This search looks for the biaxial strain in the (001) plane at which the density of Ga6SbAsP4 (Pm) hits 4.677 g/cm³ to within 0.010 g/cm³, using MACE-MPA-0 as implemented in MACE. Runs are possible only at -3.6, -2.4, -1.2 and 0 %.

A first calculation at 0 % yields 4.516 g/cm³.

Our last value was too low, and since stretching a crystal usually lowers its density, we know where to look next. The run at -2.4 % gives 4.674 g/cm³. That meets the target of 4.677 g/cm³ within the tolerance, so no further runs are needed.